We ask at which pressure the density of LuYGaN3 (Imm2) reaches 8.512 g/cm³ within 0.030 g/cm³, and answer this with PET-OMat-S calculations in UPET. We compute this quantity only at 0, 3, 6, 9 and 12 GPa.

Starting at 0 GPa, we obtain a value of 8.098 g/cm³. So far the value is too low. The known trend that pressure raises the density points toward 3 GPa, and the run there produces 8.244 g/cm³. Drawing a straight line through the two latest results places the target at about 8.5 GPa. At the nearest setting, 9 GPa, we find 8.507 g/cm³. The result meets the tolerance, and no further runs are needed.

The complete set of runs, in the order we ran them, is as follows.

| pressure (GPa) | density (g/cm³) |
|---|---|
| 0 | 8.098 |
| 3 | 8.244 |
| 9 | 8.507 |